This memo describes a search among 10 crystals of space group Pm-3n for a crystal whose density of states near the Fermi level is 1.18 states/eV per atom, within 0.04 states/eV per atom. Each candidate is calculated in turn with PBEsol in FLEUR MaX-R8.1. The crystal structures had been relaxed with r2SCAN before these calculations were run.

For each candidate, the mean atomic mass is already known and is given in the following table.

```
candidate  mean atomic mass (u)
Ti3Sb                      66.3
V3Ge                       56.4
Nb3Al                      76.4
Nb3Ga                      87.1
Mo3Ge                      90.1
V3Sn                       67.9
Ti3Pt                      84.7
Ta3Pt                     184.5
V3Sb                       68.6
Cr3Pt                      87.8
```

The selection is guided by a trend seen in earlier results for crystals of space group Pm-3n: a higher mean atomic mass mostly comes with a lower density of states near the Fermi level.

First, V3Sn is calculated, giving 1.63 states/eV per atom. Since the value is too high, the next choice is Mo3Ge, with a higher mean atomic mass of 90.1 u. The result is 0.53 states/eV per atom. From the last two results, a straight line reaches the target at a mean atomic mass of roughly 77.0 u. The remaining candidate closest to this is Nb3Al, at 76.4 u, and it gives 1.57 states/eV per atom. A linear estimate from the last two results places the target near a mean atomic mass of 81.5 u. The closest remaining candidate is Ti3Pt (84.7 u), which gives 1.21 states/eV per atom. This meets the target: Ti3Pt gives 1.21 states/eV per atom. In total, four runs were needed.